We look for the pressure at which MgSnN2 (R3m) has a lattice parameter a of 3.403 Å, within 0.004 Å, and run SCAN calculations in VASP to find it. Only 0, 2.5, 5, 7.5 and 10 GPa are available as settings for the runs.

The first run, at 2.5 GPa, gives 3.383 Å. With the value too low, we turn to 0 GPa, because pressure usually shortens the lattice parameters. This run gives 3.403 Å. That is close enough to the target of 3.403 Å, and the search ends.